This memo tracks a search: for Ti2NbWO8 (Pm), what biaxial strain in the (100) plane brings the density of states near the Fermi level to 0.481 states/eV per atom within 0.004 states/eV per atom? Each run uses PBE in CP2K. Structural relaxation was done separately and earlier, with PBEsol. The settings available for runs are 0, +1.2, +2.4 and +3.6 %, and only those.

Starting point: 0 %, which gives 0.431 states/eV per atom. The starting run used an end-of-range setting, and the result undershot. Only one side is left to try, so +1.2 % comes next, with a result of 0.455 states/eV per atom. A straight line through the last two runs reaches the target at about +2.5 %. The nearest available setting is +2.4 %, which gives 0.482 states/eV per atom. Close enough to the target of 0.481 states/eV per atom, so we are done after three runs.

To keep things easy to follow, all runs so far are collected below in the order they were done.

| strain (%) | DOS within 0.4 eV of the Fermi level (states/eV per atom) |
|---|---|
| 0 | 0.431 |
| 1.2 | 0.455 |
| 2.4 | 0.482 |